## The strain along [100] under uniaxial stress that gives Ga4Sb2AsP (Pm) a chosen uniaxial stress

This entry finds the strain along [100] under uniaxial stress at which the uniaxial stress of Ga4Sb2AsP (Pm) reaches 1.56 GPa, within 0.20 GPa. Calculations with PBEsol in GPAW supply each value. Runs are possible at -2.4, -1.2, +1.2 and +2.4 % only.

A first run at -2.4 % returns -1.54 GPa. So far the result is too low, and more stretching needs more tensile stress. The next run therefore uses -1.2 % and yields -0.79 GPa. The last two runs, joined by a straight line, point to about +2.6 %. The search takes +2.4 %, the nearest available, and obtains 1.53 GPa. The value falls within the tolerance of the target, which ends the search.